Which strain along [001] under uniaxial stress gives SiGeO4 (P2) the volume per atom I wanted

I wanted to find the strain along [001] under uniaxial stress at which SiGeO4 (P2) has a volume per atom of 13.066 Å³, give or take 0.006 Å³, and used PBEsol in VASP to get there. The only settings I can do runs at are -1.5, -1, -0.5 and 0 %.

First I tried 0 %. That gives 13.193 Å³.

So far the value is too high. We know that stretching a crystal usually gives it more volume, so the next setting I tried was -1 %. It gave 13.112 Å³.

A straight line through the last two runs reaches the target at about -1.57 %. The nearest setting I can use is -1.5 %, which gives 13.070 Å³.

That falls inside the tolerance, and the search took three runs in total.